## Density of SiGe2SnO8 (P1) as a function of biaxial strain in the (001) plane

For SiGe2SnO8 (P1), which biaxial strain in the (001) plane gives a density of 3.25 g/cm³? Within 0.01 g/cm³ is close enough. Calculations with MACE-MPA-0 in MACE 0.3.16 will tell. Only a fixed set of settings is allowed: -2.25, -1.5, -0.75 and 0 %.

To begin, we take 0 %. This yields 3.21 g/cm³. So far the value is too low. Since stretching a crystal usually lowers its density, the search moves to −1.5 %. The result is 3.29 g/cm³. On a straight line through the last two results, the target lies at about −0.75 %. At −0.75 %, the nearest available setting, we get 3.25 g/cm³. That is close enough to 3.25 g/cm³. The search stops after three runs.